Using PBEsol in Quantum ESPRESSO, we search for the share of Al replaced by In at which the density of AlN (rock salt) equals 7.62 g/cm³, give or take 0.20 g/cm³. Calculations are available only at 0, 25, 50, 75 and 100 %, so the answer has to be one of these settings.

Starting at 0 %, we find 4.10 g/cm³. The first run used a setting at the end of the available range, and its result was too low. Only settings on one side therefore remain, and the next to try is 50 %, which gives 6.60 g/cm³. A linear estimate based on the last two results gives about 70 %. The closest setting available is 75 %, and there the result is 7.62 g/cm³. That is close enough to 7.62 g/cm³, and the search stops after three runs.